A shear modulus of 92.91 GPa, within 3.00 GPa, is sought among 13 crystals of space group P4/mmm that contain oxygen. For this purpose, the candidates are calculated individually with GPAW at the PBEsol level. For each candidate, the formation energy has been obtained in earlier calculations. These values are collected in the table below.

| candidate | formation energy (eV/atom) |
|---|---|
| BaTiSO2 | -2.4510 |
| SrCuO2 | -1.7619 |
| CuPbO2 | -0.7330 |
| SrHf2SnO6 | -2.8953 |
| SrMgO2 | -2.4309 |
| KLaZr2O6 | -3.2790 |
| CdCuO2 | -0.6208 |
| YScAl2O6 | -3.0914 |
| SrZrSeO2 | -2.5861 |
| BaSrZr2O6 | -3.3623 |
| Ba2ZrHfO6 | -3.3948 |
| CaHfSO2 | -2.6819 |
| LaYAl2O6 | -3.3238 |

Candidates were chosen with reference to earlier results for crystals of space group P4/mmm that contain oxygen, which show that a higher formation energy mostly goes with a lower shear modulus.

A first calculation is performed for BaTiSO2 and yields a shear modulus of 73.95 GPa. A crystal with a lower formation energy is required because the result lies below the target. YScAl2O6, with a formation energy of -3.0914 eV/atom, is calculated next and gives 135.22 GPa. A straight line through the last two results places the target at a formation energy of about -2.6492 eV/atom. Of the remaining candidates, CaHfSO2 (-2.6819 eV/atom) comes closest and gives 70.58 GPa. Based on a straight line through the last two values, the target lies at a formation energy of approximately -2.8234 eV/atom. The closest candidate not yet calculated is SrHf2SnO6, at -2.8953 eV/atom, and its result is 94.15 GPa. For SrHf2SnO6, the calculated 94.15 GPa meets the target of 92.91 GPa, so no further candidates are calculated.